The question is which of 10 crystals that contain sodium has a formation energy of -2.91 eV/atom, within 0.10 eV/atom. We calculate the formation energy one candidate at a time, with r2SCAN in VASP 6.6.1.

The following table shows the mean atomic mass, which is known for every candidate.

| candidate | structure | mean atomic mass (u) |
|---|---|---|
| Na3GaF6 | Fm-3m | 25.27 |
| NaLiTaNbSe6 | Cm | 77.76 |
| NaMgSb | P4/nmm | 56.35 |
| Na3Ga2Tl3N6 | P-6 | 64.69 |
| Na3In2CoO6 | C2/m | 37.79 |
| NaTi2BiO6 | C2/m | 42.37 |
| NaV2O5 | Pmmn | 25.61 |
| Na2Bi2S3O | Imm2 | 72.01 |
| NaVMnF6 | P4_2nm | 26.98 |
| K5NaSb2 | P3m1 | 57.75 |

Earlier results for crystals that contain sodium show that those with a higher mean atomic mass mostly have a higher formation energy, and this guides the choice. The search begins with NaTi2BiO6, whose formation energy turns out to be -2.62 eV/atom. Since the value is too high, we pick a candidate with a lower mean atomic mass. That is Na3In2CoO6, at 37.79 u, which yields -1.77 eV/atom. Na3In2CoO6 did not behave as the rule of thumb predicts, since its result moved away from the target. So the mean atomic mass is not everything, and we continue. We are above the target, so we move to a lower mean atomic mass and take Na3GaF6 (25.27 u). The result is -2.95 eV/atom. This crystal satisfies the requirement, and we can stop after three runs.